Screening films that contain lithium by surface energy

Among 14 films that contain lithium, I looked for one with a surface energy of 0.31 J/m² to within 0.07 J/m², running SevenNet-l3i5 in SevenNet on one candidate after the other. The table lists the mean nearest-neighbour distance for each candidate, as obtained in earlier calculations.

| candidate | crystal structure | film | mean nearest-neighbour distance (Å) |
|---|---|---|---|
| LiMgPtSn(110) | F-43m | 4.5 Å | 2.72 |
| LiC6(10-10) | P6/mmm | 7.5 Å | 1.49 |
| Li4Mg2GaAu(11-20) | R3m | 4.6 Å | 2.69 |
| NaLiAl2O4(010) | C2/m | 7.1 Å | 1.92 |
| KNaLi2Te2(110) | Pmma | 9.3 Å | 2.90 |
| LiCu2P2(100) | I4/mmm | 3.9 Å | 2.28 |
| LiBeCuIr(110) | F-43m | 5.9 Å | 2.37 |
| LiLa2TaO6(010) | P2_1/c | 8.6 Å | 2.04 |
| Li2O(110) | antifluorite | 11.5 Å | 1.98 |
| LiCoO2(11-20) | R-3m | 4.2 Å | 1.86 |
| LiSn(110) | P2/m | 10.8 Å | 2.97 |
| LiMg2Pt(110) | Heusler | 9.0 Å | 2.72 |
| LiIr(11-20) | WC type | 4.0 Å | 2.51 |
| Li2MnO2(0001) | P-3m1 | 15.7 Å | 2.04 |

Earlier results for films that contain lithium show that those with a larger mean nearest-neighbour distance mostly have a lower surface energy. That guides the choice of the next candidate.

For LiIr(11-20), the first candidate, the result is 2.18 J/m².

The result is above the target, so I moved to a crystal with a larger mean nearest-neighbour distance, namely KNaLi2Te2(110) at 2.90 Å. It gives 0.28 J/m².

That is within the tolerance, so this crystal is the one being looked for.